The target is a strain normal to the plane of -1.4 % for SrTiO3 (P4/mbm), within 0.2 %. To find the biaxial strain in the (110) plane that gives it, runs with rigid-ion Morse in LAMMPS were made. Calculations can only be run at -1.6, -0.8, +0.8 and +1.6 %.

The first run, at -0.8 %, gives 0.8 %. Because a crystal that is stretched in a plane usually gets thinner across it, a value that is too high calls for a move toward +0.8 %. The run there gives -0.8 %. According to a straight line through the last two runs, about +1.40 % should meet the target. The run at +1.6 %, the closest setting, gives -1.5 %. That is close enough to -1.4 %, so the search stops after three runs.